We want the biaxial strain in the (001) plane at which Cd2Rh (P4/mmm) has a Fermi velocity of 8.0 ×10⁵ m/s. A deviation of up to 0.1 ×10⁵ m/s is acceptable. The calculations use r2SCAN in GPAW. Before these calculations, all structures had been relaxed with PBEsol. Only the settings -0.8, 0, +0.8 and +1.6 % are open to us.

The first run, at +0.8 %, gives 7.7 ×10⁵ m/s. This value is too low. One run does not show which way to go. So a second run is made at -0.8 %, and it gives 8.3 ×10⁵ m/s. By a linear estimate, the target lies at about 0.00 %. The nearest setting available is 0 %, which yields 8.0 ×10⁵ m/s. The target was 8.0 ×10⁵ m/s. This result lies within the tolerance, so we stop after three runs.